**Search for a target band gap among crystals that contain scandium**

Among 10 crystals that contain scandium, one with a band gap of 3.446 eV within 0.070 eV is sought. Each candidate is calculated separately using r2SCAN+rVV10 in VASP 6.6.1.

For each candidate, the mean nearest-neighbour distance is already known from earlier calculations and is shown in the table.

```
candidate,mean nearest-neighbour distance (Å)
YScN2 (P4/mmm),2.353
ScInN2 (P3m1),2.119
Sc6Sn3Te11Se (Cm),2.912
ScBiO3 (R3c),2.108
Sc3GaN4 (Cmmm),2.195
Sc3AlN4 (Cmmm),2.174
YScAg2S4 (Cmm2),2.586
Sc2GeTe4 (I-4m2),2.904
Sc2TlBi3 (P-6m2),3.032
ScGeSbTe4 (R3m),2.900
```

Among crystals that contain scandium, a larger mean nearest-neighbour distance has mostly gone together with a smaller band gap in earlier results, and the choice was made accordingly.

1. For the first candidate, ScGeSbTe4, the result is 0.000 eV.
2. The value is below the target, and ScBiO3, with a smaller mean nearest-neighbour distance of 2.108 Å, is tried next. It gives 3.487 eV.

The result matches the target of 3.446 eV, so this is the crystal sought. The search took two runs.